# Volume per atom of TiSi (Pnma) as a function of biaxial strain in the (100) plane

For TiSi (Pnma), the volume per atom is to be brought to 14.551 Å³, within 0.030 Å³, by choice of biaxial strain in the (100) plane. Each run is a calculation with LDA in CP2K. Admissible settings: 0, +1, +2 and +3 %. No intermediate values can be computed.

The first run, at 0 %, gives 14.146 Å³.

The value so far is too low. Since stretching a crystal usually gives it more volume, the next run uses +2 %. It gives 14.478 Å³.

The last step went the right way but not far enough, so the next run is at +3 %, further on. It gives 14.645 Å³.

Result: no setting is within the tolerance. The target 14.551 Å³ is bracketed by the neighbours +2 % and +3 %, but both miss it. Closest: +2 %, with 14.478 Å³. Linear estimate for the target: about +2.4 %.

The complete sequence of runs is given in the following table.

```
strain (%)  volume per atom (Å³)
0                         14.146
2                         14.478
3                         14.645
```